For LiF (rock salt), we search for the pressure that gives an elastic constant C11 of 105.78 GPa within 8.00 GPa. The runs use PBE in Quantum ESPRESSO. Calculations are available only at 0, 5, 10, 15 and 20 GPa.

We start at 5 GPa. This gives 151.62 GPa. The value lies above the target. A second run, at 15 GPa, gives 230.42 GPa and shows the direction.

A straight line through the last two runs reaches the target at about -0.8 GPa. The nearest available setting is 0 GPa. It gives 109.94 GPa. It matches the target of 105.78 GPa within the tolerance. No further runs are needed.